Search log for Ni3PtSi4 (Pm): which biaxial strain in the (001) plane gives a density of 8.045 g/cm³, with a tolerance of 0.006 g/cm³? Each point is a PBEsol calculation in Quantum ESPRESSO. Runs can be done at -1.5, -1, -0.5 and 0 % only.

Run 1, at -1.5 %, comes out at 8.085 g/cm³. With the value too high and the fact that stretching a crystal usually lowers its density, -0.5 % is the next setting to run. It yields 8.008 g/cm³. From the last two runs, a linear estimate gives roughly -0.98 %. The closest setting that can be run is -1 %, and it yields 8.045 g/cm³. That is within tolerance, so the search stops here.

For reference, here are the runs above in the sequence they were carried out.

```
strain (%)  density (g/cm³)
-1.5                  8.085
-0.5                  8.008
-1                    8.045
```